Calculations with LDA in CP2K 2026.2 are run on 12 films with (110) faces in turn. The aim is an ionisation energy of 6.526 eV. The tolerance is 0.100 eV. The structures used here come from a prior relaxation with PBE. The table below gives the known band gap of each candidate. The values are taken from earlier calculations.

```
candidate	crystal structure	film	band gap (eV)
Cs2HgO2(110)	I4/mmm	12.8 Å	1.9
SnSiO4(110)	I4_1/amd	4.6 Å	1.5
YN(110)	rock salt	6.9 Å	1.0
Y2Sc2InN5(110)	I4/mmm	4.7 Å	0.3
SiGe(110)	zinc blende	15.9 Å, H-capped	0.9
ZrGeTe4(110)	Cmc2_1	3.8 Å	1.1
Y2Si2O7(110)	C2/m	5.4 Å	3.5
Pb2SeS(110)	P4mm	15.3 Å	0.7
InSb(110)	zinc blende	14.1 Å	0.3
SiC(110)	zinc blende	7.7 Å, H-capped	2.1
Cs2KScCl6(110)	Fm-3m	7.8 Å	3.9
CsTlICl(110)	P4mm	7.0 Å	3.2
```

In earlier results for films with (110) faces, the band gap and the ionisation energy mostly rise together. Candidates with a larger band gap are therefore expected to have a higher ionisation energy. This guides the choice.

The search starts with CsTlICl(110). The result is 5.232 eV.

The result lies below the target. The search moves to a larger band gap. The next candidate is Cs2KScCl6(110), with 3.9 eV. It yields 6.589 eV.

This is the crystal the search was looking for. It was found after two runs.